Ti3Ga (P6_3/mmc): uniaxial stress against strain along [11-20] under uniaxial stress

At which strain along [11-20] under uniaxial stress does the uniaxial stress of Ti3Ga (P6_3/mmc) come to 0.83 GPa? The answer is found by calculations with AM05 in VASP 6.6.1. A deviation of up to 0.20 GPa is accepted. The available settings are limited to -1.5, -0.75, +0.75 and +1.5 %.

At -1.5 %, the first run gives -2.08 GPa. The current value is too low. It is known that more stretching needs more tensile stress. The search therefore moves to -0.75 %, which gives -0.89 GPa. A linear estimate from the last two runs puts the target near +0.33 %. The closest setting that can be used is +0.75 %. It gives 0.77 GPa. This meets the tolerance. The workflow ends the search.

Each run of the workflow has one row in the table below. The rows keep the order of the runs.

```
strain (%)  uniaxial stress (GPa)
-1.5                        -2.08
-0.75                       -0.89
0.75                         0.77
```